## Searching crystals of space group P3m1 that contain sulfur for a target formation energy

Among 14 crystals of space group P3m1 that contain sulfur, we look for a formation energy of -0.542 eV/atom, within 0.030 eV/atom. One candidate at a time, PET-OMAD-S calculations in UPET 0.3.1 give the formation energy.

For each candidate we already know the mean atomic mass, as listed below.

| candidate | mean atomic mass (u) |
|---|---|
| Zn3Hg3TeS5 | 90.48 |
| CdHg3Se2S2 | 117.03 |
| MgBeCdS3 | 40.32 |
| Zn2CdS3 | 56.56 |
| MgCd5SeS5 | 68.80 |
| Zn3Pb3Se5S | 103.72 |
| CdSiCS | 46.14 |
| LaYS3 | 64.80 |
| MgZn2S3 | 41.87 |
| Zn3CdTeS3 | 66.54 |
| Zn2Cd2TeS3 | 72.42 |
| Mg3Cd3Se2S4 | 58.03 |
| GeSn2Se2S | 83.34 |
| ZnCd2HgSe2S2 | 89.11 |

We choose candidates using a trend from earlier results for crystals of space group P3m1 that contain sulfur: where the mean atomic mass is higher, the formation energy is mostly higher.

Our first calculation, for GeSn2Se2S, yields -0.374 eV/atom. We need a lower result, so we take Zn2Cd2TeS3, with a lower mean atomic mass of 72.42 u. The calculation gives -0.555 eV/atom. This is the crystal we look for, and no further candidates are needed.